Screening crystals that contain phosphorus for a specified static permittivity

This record addresses the following question: which of 10 crystals that contain phosphorus has a static permittivity of 9.6, within 0.2? The static permittivity is calculated for one candidate at a time with r2SCAN+D4 in the unnamed code. The table below lists, for each candidate, the band gap obtained in earlier calculations.

| candidate | band gap (eV) |
|---|---|
| Al4GaAsP4 (R3m) | 1.7 |
| Al3BP4 (P-43m) | 1.3 |
| Zn2GaPN4 (I-4) | 2.9 |
| Li4PH (I4_1/a) | 1.6 |
| AlGa3As2P2 (Cm) | 1.7 |
| SiBPN4 (R3) | 4.8 |
| Ga2BP3 (Imm2) | 1.0 |
| RbPF6 (R-3) | 8.7 |
| Al4AsP3 (Amm2) | 1.7 |
| GaP (R-3m) | 1.0 |

The search draws on a tendency seen in earlier results for crystals that contain phosphorus, where those with a larger band gap mostly have a lower static permittivity. The search starts with RbPF6, which gives 4.3. This result is too low. A crystal with a smaller band gap is therefore next. This is Zn2GaPN4, with a band gap of 2.9 eV. It gives 9.8. This value lies within the tolerance, which identifies the crystal sought. The search stops after two runs.